# Search among crystals that contain gallium for a target longitudinal speed of sound

Among 10 crystals that contain gallium, which one has a longitudinal speed of sound of 5.27 km/s, within 0.10 km/s? PET-OMAD-S calculations in UPET are run for one candidate at a time.

Known mean atomic mass for each candidate:

| candidate | mean atomic mass (u) |
|---|---|
| Sc3GaC (Pm-3m) | 43.32 |
| ZnGaInTe4 (I-4) | 108.62 |
| Ga3InSb4 (R3m) | 101.38 |
| ScGa2Cu3O6 (C2/m) | 39.25 |
| AlGa2In3AsP5 (P1) | 61.72 |
| AlGa2BN4 (Cm) | 29.16 |
| LiGa3 (Cu3Au type) | 54.03 |
| Al3Ga2BAs6 (P3m1) | 56.73 |
| GaInAs2 (P3m1) | 83.60 |
| AlGa4Sb5 (I-4m2) | 91.47 |

For crystals that contain gallium, earlier results indicate that the longitudinal speed of sound is mostly lower where the mean atomic mass is higher. The search uses this to decide which candidate to try.

The first candidate is Ga3InSb4. Its longitudinal speed of sound is 3.71 km/s. This is too low. The next candidate is GaInAs2, whose mean atomic mass is lower, at 83.60 u. It gives 4.23 km/s. Linear estimate: a mean atomic mass of about 48.04 u. Nearest remaining candidate: Sc3GaC, with 43.32 u. Result: 7.03 km/s. By a straight line through the two latest results, the target lies near a mean atomic mass of 68.64 u. AlGa2In3AsP5 is closest among the rest, at 61.72 u, and gives 5.08 km/s. A linear estimate from the last two results gives a mean atomic mass of about 59.93 u. The nearest candidate left is Al3Ga2BAs6 (56.73 u). Result: 5.32 km/s. That matches 5.27 km/s. Search done after five runs.